Adjusting biaxial strain in the (001) plane to reach a target volume per atom for Al3In2CuO8 (Cm)

We sought the biaxial strain in the (001) plane at which the volume per atom of Al3In2CuO8 (Cm) reaches 10.627 Å³, within 0.009 Å³, using LDA calculations in VASP. Runs are available at -1.5, -1, -0.5 and 0 % and at no other settings.

A calculation at 0 % gives a value of 10.751 Å³.
Because stretching a crystal usually gives it more volume, a result that is too high points towards -0.5 %. The calculation at that setting gives 10.701 Å³.
The previous step fell short of the target while moving the right way. The next setting, -1.5 %, gives 10.608 Å³.
The results at -1.5 % and -0.5 % enclose the target. A run at the intermediate setting -1 % gives 10.654 Å³.
Settings -1.5 % and -1 % are adjacent among those available, and the target of 10.627 Å³ lies between their results, yet neither result falls within the tolerance. The closer of the two is -1.5 %, with 10.608 Å³. A linear interpolation between the two results reaches the target at about -1.29 %.